The aim is to identify which of 9 crystals of space group P3m1 has an estimated Vickers hardness of 5.2 GPa, to within 0.2 GPa. The estimated Vickers hardness is calculated with PBEsol in VASP 6.6.1, one candidate at a time. Values of the bulk modulus, obtained in earlier calculations, are available for all candidates and are given below.

```
candidate	bulk modulus (GPa)
Ga3InSb2As2	55.7
AlInAsP	68.6
AlGa2InSb4	48.9
Si7Ge	90.7
GaBN2	245.4
Ga5InSb6	49.6
Al4SbAs2P	68.9
AlGa3P4	85.1
Al3GaIn2Sb6	48.7
```

As earlier results for crystals of space group P3m1 show, those with a higher bulk modulus mostly have a higher estimated Vickers hardness as well, and this relationship informs the order in which candidates are examined.

The search begins with Al3GaIn2Sb6, for which the calculation gives 3.8 GPa. To raise the result, a candidate with a higher bulk modulus is selected, namely AlInAsP (68.6 GPa). It yields 5.1 GPa. The deviation from the target lies within the tolerance. This crystal is accordingly the one sought, found after two runs.